# How the biaxial strain in the (001) plane must be set to reach the wanted strain normal to the plane in HfO2 (Pbca)

Find the biaxial strain in the (001) plane that brings the strain normal to the plane of HfO2 (Pbca) to -0.960 % within 0.100 %. Calculations use CHGNet 0.3.0 in the chgnet package. Restrict the search to -1.6, -0.8, +0.8 and +1.6 %, since these are the only settings at which runs can be carried out.

The first run, at +1.6 %, gives -1.312 %.

At present the value is too low. It is known that a crystal that is stretched in a plane usually gets thinner across it, so the search moves to +0.8 %. This gives -0.640 %.

No setting meets the tolerance. The neighbouring settings +0.8 % and +1.6 % give results either side of the target of -0.960 %, but neither lies close enough. The nearer is +0.8 %, with -0.640 %, and a straight line between the two results reaches -0.960 % at about +1.18 %.